## Progress on screening films with (001) faces by electron affinity

The task is to pick out, from 9 films with (001) faces, one with an electron affinity of 0.60 eV within 0.10 eV. The candidates are calculated singly with r2SCAN in GPAW 26.7.0. From previous calculations we know the band gap for every candidate. Here they are:

```
candidate    crystal structure             film  band gap (eV)
SnO2(001)                Fd-3m            8.9 Å          1.652
AgReO4(001)             I4_1/a           11.3 Å          2.214
YAsO4(001)              I4_1/a           11.1 Å          4.619
Si(001)                diamond  6.8 Å, H-capped          1.927
NaMgF3(001)               Pnma            5.3 Å          6.559
ZnF2(001)               rutile            4.7 Å          4.552
NaF(001)             rock salt           11.4 Å          6.620
MgSe(001)            rock salt           16.3 Å          2.575
AlAs(001)                 Pa-3            3.5 Å          2.203
```

In earlier results for films with (001) faces, those with a larger band gap have tended to show a smaller electron affinity, and we use that to choose the next candidate. We began with AgReO4(001), whose electron affinity comes out at 5.11 eV. The value is too high, so we went for NaF(001), which has a larger band gap of 6.620 eV. It gives 0.58 eV. That matches the target of 0.60 eV, so this crystal is our answer and the search is done.